Among 11 crystals of space group P-6m2, a formation energy of −0.522 eV/atom, within 0.020 eV/atom, is sought. Each candidate is calculated in turn with LAK in VASP. For each candidate, the mean nearest-neighbour distance from earlier calculations is:

```
candidate  mean nearest-neighbour distance (Å)
Ti4AlSiC2                               2.2916
Ti4AlGeC2                               2.3052
HfTa2N3                                 2.2626
Ti4AlPbC2                               2.3534
TiNbIr6                                 2.7448
ZrHfN2                                  2.2877
Ti4AlSnC2                               2.3405
NbIr6Mo                                 2.7400
CsZnSb                                  3.1496
Ti4AlGaC2                               2.3117
V2SiP2S2                                2.3462
```

Within crystals of space group P-6m2, earlier results show mean nearest-neighbour distance and formation energy mostly rising together, a larger mean nearest-neighbour distance with a higher formation energy. This guides the search.

1. The search starts with Ti4AlPbC2, which gives −0.635 eV/atom.
2. The value falls short of the target, so the next candidate has a larger mean nearest-neighbour distance. NbIr6Mo, at 2.7400 Å, gives −0.526 eV/atom.

This meets the target within the tolerance, so the search ends here with this crystal.